Sought here is a crystal among 11 crystals of space group I-4m2 that contain silicon with a density of states near the Fermi level of 0.405 states/eV per atom, within 0.020 states/eV per atom. Values come from r2SCAN in VASP, one candidate at a time. All crystal structures had been relaxed with PBEsol before these calculations.

Each candidate's mean atomic mass is known in advance and listed below.

| candidate | mean atomic mass (u) |
|---|---|
| Si4Ge2SnC3 | 41 |
| HfNiRuSi2 | 79 |
| GdScSi4 | 52 |
| SiGe | 50 |
| LaCoPtSi2 | 90 |
| LaMnRuSi2 | 70 |
| CoNi2Ru3Si3 | 63 |
| HfPtRuSi2 | 106 |
| Si4C | 25 |
| Ta2Si3C5 | 51 |
| Si5Ge3C2 | 38 |

Among crystals of space group I-4m2 that contain silicon, earlier results show that a higher mean atomic mass mostly goes with a higher density of states near the Fermi level, and the choice follows this.

First up: Si5Ge3C2, with a density of states near the Fermi level of 0.062 states/eV per atom. That is too low, so a crystal with a higher mean atomic mass is next: LaMnRuSi2, whose mean atomic mass is 70 u. It gives 0.310 states/eV per atom. From the last two results, a straight line points to a mean atomic mass near 82 u. Running HfNiRuSi2, at 79 u, gives 0.414 states/eV per atom. The search ends here, after three runs: this crystal meets the target, 0.405 states/eV per atom.